For Cd3Hg3Te5Se (Cm), the question is which strain along [100] under uniaxial stress brings the volume per atom to 32.87 Å³, within 0.02 Å³. This is answered by calculations with Stillinger-Weber in LAMMPS. Runs are limited to -1, 0, +1 and +2 %, and no intermediate settings are available.

Starting at -1 %, we obtain 32.74 Å³. So far the value is too low. It is known that stretching a crystal usually gives it more volume. The search therefore moves to 0 %, which gives 32.87 Å³. This lies within the tolerance, and the search is complete after two runs in total.